This section finds the strain along [010] under uniaxial stress that gives ZrTiSn2O6 (Pmm2) a minimum direct gap of 2.95 eV, within 0.01 eV. All runs used GLLB-SC as implemented in GPAW. We took the structures from earlier relaxations with r2SCAN. Only -3, -1.5, 0, +1.5 and +3 % are available as settings for the runs.

Starting at 0 %, we obtain 2.92 eV. This is too low. To find the direction, we made a second run at +3 %, which gives 2.98 eV. From a straight line through the last two results, the target lies at about +1.5 %. At +1.5 %, the closest setting, the value is 2.95 eV. This meets the target within the tolerance. The search required three runs.

The following table gives every run, in the order in which it was carried out.

```
strain (%)  minimum direct gap (eV)
0                              2.92
3                              2.98
1.5                            2.95
```